Band gap of GaInN2 (P3m1) as a function of biaxial strain in the (11-20) plane

We look for the biaxial strain in the (11-20) plane that gives GaInN2 (P3m1) a band gap of 0.74 eV, to within 0.01 eV. Each run is an r2SCAN calculation in VASP. Only a limited set of settings is available. It consists of -3, -1.5, 0, +1.5 and +3 %.

The search begins at 0 %, with a result of 0.66 eV. Below target. To learn which way to move, a second run is made at -1.5 %. It gives 0.71 eV.

The linear estimate from the last two runs is -2.4 %. Nearest to that is -3 %, which gives 0.74 eV. This is within the tolerance. The search ends.